Calculations with r2SCAN in VASP 6.6.1 determine the pressure at which WMo2N3 (P6_3/mmc) has a density of 11.704 g/cm³, to within 0.010 g/cm³. Runs are available only at 0, 2.5, 5 and 7.5 GPa.

The first run, at 0 GPa, gives 11.508 g/cm³. Pressure raises the density. With the value too low, the next run uses 5 GPa and gives 11.658 g/cm³. By a linear estimate the target lies at about 6.5 GPa. The next run is at the nearest available setting, 7.5 GPa: 11.730 g/cm³. The search stops with no accepted setting. The results for 5 GPa and 7.5 GPa, which are neighbouring settings, enclose the target of 11.704 g/cm³, but both miss the tolerance. 7.5 GPa gives the nearest value, 11.730 g/cm³. A linear estimate places the target near 6.6 GPa.

All runs described above are listed below in the order performed.

```
pressure (GPa),density (g/cm³)
0,11.508
5,11.658
7.5,11.730
```